In this example we ask which of 8 crystals of two elements has a maximum atomic spin moment of 0.793 μB, within 0.050 μB. The maximum atomic spin moment is calculated for one candidate at a time, using BLYP in SIESTA. All structures had been relaxed beforehand, using PBEsol. Before we begin, it is helpful to see the density of states near the Fermi level of each candidate. The values in the table come from earlier calculations.

```
candidate    structure  DOS within 0.2 eV of the Fermi level (states/eV per atom)
MnAl         CsCl type                                                       1.00
CoCu3             Cmmm                                                       0.67
Fe3Ge       Cu3Au type                                                       0.70
Co2Mo      cubic Laves                                                       1.67
FePt            P4/mmm                                                       0.97
NiPt              R-3m                                                       1.41
NiPd              R-3m                                                       1.53
CoAg              R-3m                                                       1.08
```

To choose among the candidates, we can draw on earlier results for crystals of two elements. In these, crystals with a higher density of states near the Fermi level mostly have a smaller maximum atomic spin moment. A first calculation is made for CoAg. The result is 1.696 μB. The result lies above the target. We therefore turn to NiPd, which has a higher density of states near the Fermi level of 1.53 states/eV per atom, and obtain 0.794 μB. Its value matches the target of 0.793 μB within the tolerance, so this crystal is the one we sought.